At what biaxial strain in the (111) plane does SrTiO3 (cubic perovskite) reach a density of 5.130 g/cm³, to within 0.010 g/cm³? Calculations with rigid-ion Morse in LAMMPS can settle this. Only the following settings are available for the runs: -1, 0, +1 and +2 %.

Starting at 0 %, the run gives 5.048 g/cm³. At this point the result is too low. The physics helps here: stretching a crystal usually lowers its density. So −1 % is the sensible next step, and it returns 5.124 g/cm³. That meets the target within the tolerance, and the search ends here.